This search looks for the share of S replaced by Te that brings the effective electron mass of Mg2ZnHgS4 (I-42m) to 0.105 mₑ within 0.005 mₑ, using VASP with PBEsol+U. Only the following settings are available for runs: 0, 25, 50, 75 and 100 %.

The first run, at 75 %, gives 0.119 mₑ. That is too high, and one run does not tell us which way to go, so we try 50 % next. It gives 0.137 mₑ. Drawing a straight line through the last two points puts the target near 94 %. We run at 100 %, the closest setting we can use, and get 0.104 mₑ. This is within the tolerance of the target, so the search stops here.